Which of the crystals that contain silver reaches a target density

Among 11 crystals that contain silver, we look for one with a density of 10.11 g/cm³, within 0.20 g/cm³, calculating each candidate separately with r2SCAN in VASP 6.6.1. The known values of the mean atomic mass for all candidates are as follows.

| candidate | structure | mean atomic mass (u) |
|---|---|---|
| CsAg2Br2Cl | Ama2 | 90.7 |
| AgBi | rock salt | 158.4 |
| CuAg2AsS4 | Aem2 | 60.3 |
| Zn2AlAgSe4 | I-42m | 72.7 |
| SrAg2Te2 | P-3m1 | 111.7 |
| Ag2Se | Cmce | 98.2 |
| CuAg5Sn2 | Pmm2 | 105.0 |
| Zn2Ag4Si2S7O | P1 | 53.7 |
| CuAg5Sn2 | Pm | 105.0 |
| InTlAg2S4 | I-4 | 82.9 |
| Ag2HgSnTe2S2 | Fmm2 | 106.8 |

For crystals that contain silver, earlier results suggest that the mean atomic mass and the density tend to rise together. Candidates with a higher mean atomic mass are therefore expected to have a higher density.

The search begins with Zn2AlAgSe4. Its density is 5.11 g/cm³. The value falls short of the target, so the next choice is AgBi, whose mean atomic mass is higher at 158.4 u. Its result is 10.23 g/cm³. With this result, the search has found its crystal after two runs.